**Worked exercise: searching crystals that contain cadmium for a given formation energy**

Problem: among 10 crystals that contain cadmium, find one with a formation energy within 0.04 eV/atom of -0.88 eV/atom. Method: r2SCAN, in GPAW, calculating one candidate after another.

The mean atomic mass is already known for every candidate, as listed below.

```
candidate,structure,mean atomic mass (u)
CdHClO,P6_3mc,41.2
Zn3CdTe3Se,R3m,96.3
ScCdS2Cl,P2/m,51.4
CaCd2P2,P-3m1,65.4
Mg2ZnCdTe2O2,Pm,64.2
CaCd,CsCl type,76.2
Mg5CdTe6,Cm,83.3
Mn2CdSe2S,Imm2,68.7
ZnCd7Se8,P3m1,92.8
In2CdGeAs4,I-42m,89.3
```

Earlier calculations on crystals that contain cadmium show that the formation energy mostly increases with the mean atomic mass. This rule, which we apply only to crystals that contain cadmium, guides the choice.

We start with ZnCd7Se8. The calculation gives -0.75 eV/atom. This is too high, so we turn to a crystal with a lower mean atomic mass: In2CdGeAs4, with 89.3 u. It gives -0.27 eV/atom. For In2CdGeAs4 the result moved the wrong way. The mean atomic mass is a useful guide but not a complete one, so we continue. Since the value is too high, we look for a lower mean atomic mass. Mg2ZnCdTe2O2, at 64.2 u, gives -1.31 eV/atom. Drawing a straight line through the last two points, we expect the target near a mean atomic mass of 74.6 u. The closest remaining candidate is CaCd, at 76.2 u, which yields -0.37 eV/atom. A straight line through the last two results puts the target at a mean atomic mass of about 69.7 u. Of the remaining crystals, Mn2CdSe2S comes nearest (68.7 u), and it gives -0.87 eV/atom. The result fits the target of -0.88 eV/atom, so this is the crystal we wanted. In all, the search took five runs.